The aim is a crystal among 14 crystals of three elements whose mean nearest-neighbour distance is 2.6765 Å, within 0.0300 Å. The mean nearest-neighbour distance is obtained with PBEsol in VASP 6.6.1 for one candidate after another. For each candidate, the mean atomic mass is known in advance:

| candidate | mean atomic mass (u) |
|---|---|
| Li2PbO3 (C2/c) | 44.8 |
| LiV2O5 (Pnma) | 23.6 |
| LaCeO3 (P3m1) | 65.4 |
| CdSnO3 (Cm) | 55.8 |
| FeNiB2 (P2_1/c) | 34.0 |
| Au3IrN (Pm-3m) | 159.4 |
| V10Si3Ge3 (P-62m) | 50.7 |
| TaNb7N8 (Pmm2) | 59.0 |
| FeSeS (Pmn2_1) | 55.6 |
| Ni4Cu5Sn3 (P3m1) | 75.7 |
| Ga2InSb3 (Imm2) | 103.3 |
| Cs2CrF6 (Fm-3m) | 48.0 |
| ZrNbGe2 (Immm) | 82.3 |
| LiTlCo2 (P6_3/mmc) | 82.3 |

Earlier results for crystals of three elements show that those with a higher mean atomic mass mostly have a larger mean nearest-neighbour distance. This trend guided the choice of candidates.

First, TaNb7N8 is calculated: 2.1897 Å. Since the value is below the target, ZrNbGe2 is chosen for its higher mean atomic mass of 82.3 u. Its result is 2.6758 Å. This is the crystal that was looked for, and the search ends.